Which of the crystals of three elements has the wanted maximum zone-centre phonon frequency without LO shift

Among 15 crystals of three elements, which one reaches a maximum zone-centre phonon frequency without LO shift of 647.75 cm⁻¹, to within 20.00 cm⁻¹? Candidates are calculated one by one with PET-OMat-S in UPET.

For each candidate, the table below lists the volume per atom from earlier calculations.

```
candidate   structure  volume per atom (Å³)
Co3Ni2Pd2         R3m                12.303
GaCu2Au       Heusler                14.348
Cd2TeSe         P-4m2                33.051
Sr3ReH7      P6_3/mmc                15.611
ZrTa3C4          C2/m                11.611
La3InSi         Pm-3m                37.171
HfGeN2           C2/m                12.916
Pt6Si2Ge          P-6                15.190
BaTiO3            R3m                13.569
Th2BiN2        I4/mmm                23.653
Ir3Ru2Si10     I4/mmm                15.544
YTi3N4          Pm-3m                10.907
Ti3Al2Ni3          Pm                13.800
Ag3BiTe4         C2/m                28.282
ZrSnO4           Cmmm                12.900
```

Earlier results for crystals of three elements show that those with a larger volume per atom mostly have a lower maximum zone-centre phonon frequency without LO shift. This guides the choice of the next candidate.

The first candidate is YTi3N4, and its maximum zone-centre phonon frequency without LO shift comes out as 678.11 cm⁻¹. Since the value is too high, a larger volume per atom is needed. Co3Ni2Pd2 has 12.303 Å³ and gives 266.84 cm⁻¹. Since the value is too low, a smaller volume per atom is needed. ZrTa3C4 has 11.611 Å³ and gives 643.16 cm⁻¹. The search is complete after three runs, since this crystal is the one that was looked for.